At which biaxial strain in the (110) plane does the minimum optical phonon frequency of TiN (rock salt) come to 510 cm⁻¹, within 1 cm⁻¹? I tried to answer this with PBE calculations in VASP. The settings available to me were limited to -1.5, -0.75, +0.75 and +1.5 %.

At -1.5 %, the result is 513 cm⁻¹.

At the edge of the available range, the first setting gives a value above the target. The search is thus restricted to one side. Setting +0.75 % is tried next and yields 483 cm⁻¹.

-1.5 % and +0.75 % lie on either side of the target, so -0.75 % is the natural next step. It gives 510 cm⁻¹.

That is close enough to the target of 510 cm⁻¹, so the search ends after three runs.